Finding the biaxial strain in the plane normal to [001] that gives Mg2Ge (antifluorite) the wanted volume per atom

We look for the biaxial strain in the plane normal to [001] at which Mg2Ge (antifluorite) has a volume per atom of 22.05 Å³, within 0.07 Å³, and run PBEsol calculations in the unnamed code to find it. The workflow accepts only -3, -2.5, -2, -1.5, -1, -0.5, 0, +0.5, +1, +1.5, +2, +2.5 and +3 % as settings, so the answer has to come from this list.

We begin with +3 %, which gives 22.53 Å³. With the value too high, we turn to +2 %, because stretching a crystal usually gives it more volume. This run gives 22.18 Å³. A straight line through the last two points meets the target at roughly +1.63 %. At +1.5 %, the nearest setting, we get 22.00 Å³. This meets the target of 22.05 Å³ within the tolerance, which ends the search after three runs.